Search over pressure for a prescribed lattice parameter a of TiAl3 (I4/mmm)

The pressure is varied until the lattice parameter a of TiAl3 (I4/mmm) equals 3.7850 Å to within 0.0040 Å. Each run is a calculation with PBEsol in VASP 6.6.1. Calculations are available only at the following settings: 0, 3, 6 and 9 GPa.

The first run, at 9 GPa, gives 3.7294 Å.

With the value too low, the relation that pressure usually shortens the lattice parameters determines the side on which to continue. The run at 3 GPa returns 3.7840 Å.

This result is within the tolerance, and the search ends after two runs.